The question is which of 12 crystals of four elements has a formation energy of −2.11 eV/atom, within 0.04 eV/atom. The formation energy is calculated one candidate at a time with r2SCAN+D3(BJ) in VASP.

The table below lists the mean atomic mass of each candidate, which is already known.

| candidate | structure | mean atomic mass (u) |
|---|---|---|
| Hf2SnSe4S2 | Cm | 95 |
| W2Sn2SeS7 | Pm | 76 |
| BiSbTe2Se | R3m | 133 |
| CuBiCl2O | Cmcm | 72 |
| BiSbSe2S | P2/m | 104 |
| Ca3Ag3BiP2 | P-6 | 79 |
| TaNbMo2S8 | Pm | 60 |
| NbPtSe2S2 | P3m1 | 85 |
| ZrHfSnSe6 | P3m1 | 96 |
| Na2CdCl2F2 | P4/mmm | 38 |
| Mg3CdSe2S2 | Cmm2 | 51 |
| Pt6Te6Se5S | P31m | 131 |

Earlier results indicate a rule for crystals of four elements. Those with a higher mean atomic mass mostly show a higher formation energy. The search relies on this rule.

Candidate one is BiSbTe2Se. Its calculated formation energy is −0.27 eV/atom.

The value is above the target. The next candidate needs a lower mean atomic mass. Na2CdCl2F2 has 38 u and gives −2.13 eV/atom.

This crystal fulfils the target of −2.11 eV/atom. The search is complete.